To identify which of 14 crystals that contain yttrium has a band gap of 1.564 eV, within 0.100 eV, candidates are calculated singly with PBE in the unnamed plane-wave code.

For each candidate, the mean nearest-neighbour distance from previous calculations is given in the table below.

| candidate | structure | mean nearest-neighbour distance (Å) |
|---|---|---|
| YSc4N5 | I4/mmm | 2.228 |
| YGaInN3 | Cc | 2.059 |
| YAl3In2N6 | P3m1 | 2.189 |
| Y2Si2O7 | C2/m | 1.755 |
| YFeO3 | cubic perovskite | 2.041 |
| YPS4 | I-4 | 2.175 |
| Y2Ni2BiSb | R3m | 2.745 |
| YGa2N3 | P3m1 | 2.013 |
| SrY4PbO8 | Amm2 | 2.287 |
| YAlInN3 | Cm | 2.030 |
| YScGe | I4/mmm | 2.953 |
| YScAlBiO6 | R3 | 2.050 |
| Y4P3F3 | P2/m | 2.355 |
| Y3ScHg4 | Im-3m | 3.189 |

The choice of candidates follows a trend seen in earlier results for crystals that contain yttrium, where a larger mean nearest-neighbour distance mostly goes with a smaller band gap. For YScGe, the first candidate, the band gap comes out as 0.000 eV. With the result too low, the search turns to a smaller mean nearest-neighbour distance. Y4P3F3, with 2.355 Å, gives 0.161 eV. The result is too low. The next candidate, YAlInN3, has a smaller mean nearest-neighbour distance (2.030 Å) and gives 1.956 eV. A straight line through the last two results puts the target at a mean nearest-neighbour distance of about 2.101 Å. Of the remaining candidates, YGaInN3 comes nearest (2.059 Å) and gives 1.633 eV. The search ends here, since this crystal meets the target within the tolerance.